The search looked for a minimum direct gap of 2.604 eV, within 0.090 eV, among 11 crystals that contain scandium. Each candidate was calculated in turn in CP2K 2026.2 at the rev-vdW-DF2 level. Below, each candidate is listed with its mean nearest-neighbour distance, taken from earlier calculations.

```
candidate	mean nearest-neighbour distance (Å)
Sc3InO6 (Pm)	2.06
ScN (P6_3/mmc)	2.14
Sc2Se3 (Pnma)	2.75
ScGeBiTe4 (R3m)	2.98
Sc2Al2GaN5 (C2/m)	2.08
ScAl4InN6 (Cm)	1.94
ScGeSbTe4 (R3m)	2.95
Sc2Sb2Te3Se3 (Cm)	2.81
ScAgSe2 (P-3m1)	2.76
Ba2ScNbO6 (Fm-3m)	2.21
ScZn2Se3F (P-6m2)	2.53
```

For crystals that contain scandium, earlier results indicated that the minimum direct gap was mostly smaller where the mean nearest-neighbour distance was larger. This rule guided the search.

ScZn2Se3F was calculated first. Its minimum direct gap was 1.249 eV.

Since the value fell short of the target, the next candidate was ScAl4InN6, with a smaller mean nearest-neighbour distance of 1.94 Å. Its result was 2.891 eV.

A straight line through the last two results put the target at a mean nearest-neighbour distance of about 2.04 Å. Of the remaining candidates, Sc3InO6 came nearest, at 2.06 Å, and it gave 2.583 eV.

The crystal therefore met the requirement, and the search stopped here.